Here we search for the biaxial strain in the (001) plane that brings the effective hole mass of SnO2 (rutile) to 1.43 mₑ within 0.01 mₑ, using PBEsol in Quantum ESPRESSO 7.5. The available settings are -1.5, 0, +1.5 and +3 %, and no others can be used for a run.

We begin with 0 %, which gives 1.40 mₑ. Too low. With only one point we do not yet know which way to move, so we run at +1.5 % and get 1.43 mₑ. With this, we are within the tolerance of the target, and no further runs are needed.